# Control of density in BaTiO3 (cubic perovskite) by biaxial strain in the (001) plane

The task is to determine the biaxial strain in the (001) plane at which the density of BaTiO3 (cubic perovskite) reaches 5.97 g/cm³, within 0.01 g/cm³. This is addressed by calculations with CHGNet 0.3.0 in the chgnet package. Calculations are available only at the following settings: -1.2, 0, +1.2 and +2.4 %.

The starting point is 0 %. The result there is 5.89 g/cm³. The value so far is too low. Since stretching a crystal usually lowers its density, the next run uses -1.2 %, which gives 5.97 g/cm³. This satisfies the tolerance, and the search is concluded.